# Using the biaxial strain in the (10-10) plane to reach a given minimum optical phonon frequency for Ba2PCl (R-3m)

Using VASP 6.6.1 with PBEsol, we search for the biaxial strain in the (10-10) plane at which the minimum optical phonon frequency of Ba2PCl (R-3m) equals 66 cm⁻¹ within 1 cm⁻¹. Calculations are possible at -1.5, 0, +1.5 and +3 %, but not at any setting in between.

Starting at +1.5 %, we obtain 72 cm⁻¹. That value is too high, but a single run does not show in which direction to move. A second run at -1.5 % gives 76 cm⁻¹. The value moved away from the target. Trying +3 %, on the other side, gives 66 cm⁻¹. The target of 66 cm⁻¹ is met within the tolerance, and the search ends here.